Which strain along [1-100] under uniaxial stress puts the mean nearest-neighbour distance of Al2InAs2P (P3m1) where we want it

The question is at which strain along [1-100] under uniaxial stress the mean nearest-neighbour distance of Al2InAs2P (P3m1) reaches 2.460 Å, within 0.001 Å. I answered it with PET-OMat-S calculations in UPET. Only the following settings are available for the runs: -2.25, -1.5, -0.75 and 0 %.

A first calculation at 0 % comes out at 2.466 Å. At this point the result is too high. The physics helps here: stretching a crystal usually moves its atoms apart. So −0.75 % is the sensible next step, and it returns 2.463 Å.

A linear estimate from the last two runs says about −1.50 %. So the next run is at −1.5 %, the nearest available, giving 2.460 Å. That meets the target within the tolerance, and the search ends here.